# Finding the pressure at which Sr4ZrTi3O12 (Pmmm) has a desired mean nearest-neighbour distance

Using LAMMPS with rigid-ion Morse, we searched for the pressure that brought the mean nearest-neighbour distance of Sr4ZrTi3O12 (Pmmm) to 2.098 Å, within a tolerance of 0.001 Å. Only the settings 0, 2, 4 and 6 GPa were available for the calculations.

The search began at 0 GPa, which gave 2.121 Å. The result was too high, so the next setting was taken on the side indicated by the relation that pressure usually brings the atoms closer together. 2 GPa was then calculated, giving 2.113 Å.

A straight line through the last two runs reached the target at about 5.8 GPa. The nearest available setting, 6 GPa, gave 2.098 Å. The target of 2.098 Å was thus met within the tolerance, and no further runs were made.